### Finding the share of Br replaced by Cl at which CsPbBr3 (cubic perovskite) reaches a given volume per atom

For CsPbBr3 (cubic perovskite), the share of Br replaced by Cl was sought at which the volume per atom equalled 35.433 Å³ to within 0.300 Å³. The runs used PBEsol in GPAW. Runs were possible only at the following settings: 0, 33.3, 66.7 and 100 %.

Starting at 33.3 %, the calculated value was 38.852 Å³. The value was above the target. Since one run gave no direction, a second run followed at 66.7 %, giving 37.125 Å³.

The last two runs, joined by a straight line, pointed to about 99 %. At 100 %, the closest available setting, the result was 35.400 Å³. The tolerance was met at this point, and the search ended.